# Search over pressure for the minimum direct gap of MgSnO2 (P4mm)

Goal: find the pressure at which the minimum direct gap of MgSnO2 (P4mm) reaches 1.64 eV, within 0.02 eV. Calculations with PBE+D3(BJ) in Quantum ESPRESSO 7.5. The grid of settings is fixed at 0, 1, 2 and 4 GPa, so every run has to use one of these.

The starting run, at 0 GPa, yields 1.94 eV. Too high on the first run, which already used an extreme setting. The search can only continue on the opposite side. 2 GPa gives 1.76 eV.

Straight-line estimate: 3.3 GPa. Next run at 4 GPa, the nearest available, returns 1.64 eV. This result is close enough to 1.64 eV, and the search ends.